## What pressure brings Li (bcc) to the wanted mean nearest-neighbour distance

The task is to find the pressure at which Li (bcc) has a mean nearest-neighbour distance of 2.908 Å, to within 0.006 Å. The mean nearest-neighbour distance is calculated with PBEsol in the unnamed plane-wave code. Keep in mind that the crystal can be computed at 0, 0.5, 1 and 2 GPa only.

The first run, at 0 GPa, gives 2.973 Å. It is known that pressure usually brings the atoms closer together. Since the value so far is too high, this points the search toward 1 GPa, and that setting gives 2.909 Å. Since this value lies within the tolerance, no further run is needed.